Screening films with (11-20) faces for a target ionisation energy

We have 9 films with (11-20) faces and want one whose ionisation energy is 6.8 eV, give or take 0.1 eV. The ionisation energy is calculated with VASP 6.6.1 at the PBE level, one crystal at a time.

Here is the band gap of each candidate, as found in earlier calculations.

| candidate | crystal structure | film | band gap (eV) |
|---|---|---|---|
| ZnCdO2(11-20) | R3m | 3.4 Å | 1.5 |
| Al5Ga5As6P4(11-20) | – | 10 Å, P at the surface | 0.9 |
| LuF3(11-20) | P-3m1 | 3.9 Å | 7.5 |
| CsRbH2(11-20) | R-3m | 8.8 Å | 2.2 |
| Zn2SeS(11-20) | R3m | 3.9 Å | 2.6 |
| Al2In3SbAs4(11-20) | R3m | 6.5 Å | 0.4 |
| GaInAsN(11-20) | P3m1 | 3.7 Å | 1.3 |
| AlGaPN(11-20) | P3m1 | 5.2 Å | 1.3 |
| BaSrF4(11-20) | R-3m | 6.4 Å | 5.2 |

For films with (11-20) faces, earlier results suggest that the ionisation energy is mostly higher where the band gap is larger. This is our guide in choosing the next candidate.

We begin with LuF3(11-20), which gives an ionisation energy of 9.7 eV. That is too high, so we pick a crystal with a smaller band gap: CsRbH2(11-20), whose band gap is 2.2 eV. It gives 3.1 eV. Using a linear estimate from the last two results, the target should lie at a band gap of about 5.2 eV. The nearest candidate left is BaSrF4(11-20), at 5.2 eV, which gives 6.1 eV. Let us take stock after three runs. The results and the rule we followed both point to band gap between 5.2 eV and 7.5 eV for the crystal we are looking for. Unfortunately, no untried candidate lies in that window, and so we stop. For the record, BaSrF4(11-20) came closest, with 6.1 eV.